The aim is to find, among 8 crystals that contain lead, one with a minimum direct gap of 2.4 eV, within 0.1 eV. Candidates are calculated one by one with PBE0@PBE in GPAW. All calculations use structures previously relaxed with PBEsol.

For guidance, the mean atomic mass of each candidate is given here.

| candidate | structure | mean atomic mass (u) |
|---|---|---|
| NbInPb2O6 | P4/mmm | 72 |
| NbAlPb2O6 | P4/mmm | 63 |
| TlPbI2Br | P4/mmm | 149 |
| Pb3P2O8 | R-3m | 62 |
| NbGaPb2O6 | P4/mmm | 67 |
| SrZr2PbO6 | I-42m | 57 |
| PbCN2 | R-3m | 62 |
| ZnHgPbS3 | P3m1 | 95 |

In earlier results for crystals that contain lead, those with a higher mean atomic mass mostly have a smaller minimum direct gap. The choice of candidate follows this trend.

Candidate one is NbAlPb2O6, at 3.0 eV. A higher mean atomic mass should lower the result, so NbInPb2O6 (72 u) follows and gives 4.0 eV. The result for NbInPb2O6 moved away from the target, against the rule of thumb, so the mean atomic mass is not all that counts. The search goes on. A higher mean atomic mass should lower the result, so ZnHgPbS3 (95 u) follows and gives 2.3 eV. This is the crystal the search was looking for.